The search looks for the biaxial strain in the (001) plane that brings the volume per atom of Y2ZnPt (P4/mmm) to 21.424 Å³ within 0.020 Å³, using PBEsol calculations in the unnamed plane-wave code. Calculations can be run at -0.5, 0, +0.5 and +1 % and at no other settings.

At 0 %, the first calculation gives 21.205 Å³. The current value is too low. Since stretching a crystal usually gives it more volume, the next run uses +0.5 %, which gives 21.310 Å³. From a straight line through the last two results, the target lies near +1.04 %. At +1 %, the closest available setting, the result is 21.411 Å³. That is close enough to 21.424 Å³, and no further runs are made.